## Biaxial strain in the (0001) plane as a means to set the strain normal to the plane of B2PN (R3m)

PBE calculations with VASP 6.6.1 locate the biaxial strain in the (0001) plane giving B2PN (R3m) a strain normal to the plane of −0.440 % (tolerance 0.050 %). The accessible settings are restricted to -2, -1, +1 and +2 %.

The first run, at +1 %, gives −0.233 %. The value is too high. Since a crystal that is stretched in a plane usually gets thinner across it, the next setting is +2 %, which gives −0.455 %.

With −0.455 %, the run at +2 % meets the target. The search took two runs. Interpolated, the setting for exactly −0.440 % is about +1.93 %.